Using PBE in VASP, we will search for the biaxial strain in the (0001) plane at which the minimum direct gap of MgZnO2 (R3m) comes to 1.62 eV, allowing a deviation of 0.01 eV. For this question, the allowed settings are 0, +1, +2 and +3 %. A run at any other setting is not possible.

To begin, a run at +1 % yields 1.60 eV. Since the result is too low and a single run cannot show the direction, we try +3 % next, which gives 1.54 eV. From the last two runs, a linear estimate puts the target at roughly +0.3 %. We take 0 %, the nearest available setting, and obtain 1.62 eV. Since this lies within the tolerance, no further runs are needed.